This search asks which biaxial strain in the (111) plane gives NbCr2 (cubic Laves) a density of 7.897 g/cm³, with a tolerance of 0.010 g/cm³. The answer comes from a series of calculations with PBE in GPAW. Only -2, -1, 0, +1 and +2 % are available as settings for the runs, and any answer must be chosen from among them.

The first run is made at 0 % and gives a value of 7.822 g/cm³. With a value that is too low, we can use what physics tells us to pick the next setting. In this case stretching a crystal usually lowers its density, which points toward -1 %, and that setting gives 7.895 g/cm³. That result is close enough to the target, 7.897 g/cm³, and the search ends after two runs.